The aim is to establish the biaxial strain in the (0001) plane for which the mean nearest-neighbour distance of GaInSeS (P-6m2) lies within 0.002 Å of 2.552 Å. To this end, runs at several settings were made with PBE+D3(BJ) in SIESTA 5.4.2. Calculations can be performed only at the following settings: -2, -1, 0, +1 and +2 %.

Starting at 0 %, one obtains 2.531 Å. At this stage the result is too low. It is known that stretching a crystal usually moves its atoms apart, and the search therefore moves to +2 %, where the value is 2.551 Å. This value lies within the tolerance, so no further runs are needed.